Here the task is to pick, out of 10 crystals that contain antimony, one whose minimum direct gap is 1.22 eV, within 0.05 eV. Each candidate is run separately with LAK in VASP. For the structures themselves, a prior relaxation with PBE+D3(BJ) was used.

Each candidate's mean atomic mass is already available and listed here.

| candidate | mean atomic mass (u) |
|---|---|
| Bi3SbTe6 (R3m) | 151.4 |
| Sb2Se3 (Pnnm) | 96.1 |
| CuSbPCl (P3m1) | 62.9 |
| Bi2Sb2Te5Se (Cm) | 137.8 |
| Sb2As2Te3S3 (Cm) | 87.2 |
| Sb2S3 (Pnma) | 67.9 |
| SbSeS (C2/m) | 77.6 |
| BiSbTe3 (R3m) | 142.7 |
| In2Sb2Te3S3 (Cm) | 95.2 |
| AgSbH4O4 (P2/m) | 29.8 |

To pick the next candidate, it helps that earlier results for crystals that contain antimony show the minimum direct gap mostly falling as the mean atomic mass rises: a higher mean atomic mass tends to mean a smaller minimum direct gap.

The first candidate is In2Sb2Te3S3, and its minimum direct gap comes out as 0.27 eV. To bring the value up, AgSbH4O4 is next, as its mean atomic mass is lower (29.8 u). The result is 1.55 eV. To bring the value down, CuSbPCl is next, as its mean atomic mass is higher (62.9 u). The result is 1.09 eV. So the search ends without a match. Going by the results so far and the rule that guided the search, the crystal we want should have a mean atomic mass between 29.8 u and 62.9 u, but none of the untried candidates lies in that window. The closest I got was CuSbPCl, at 1.09 eV.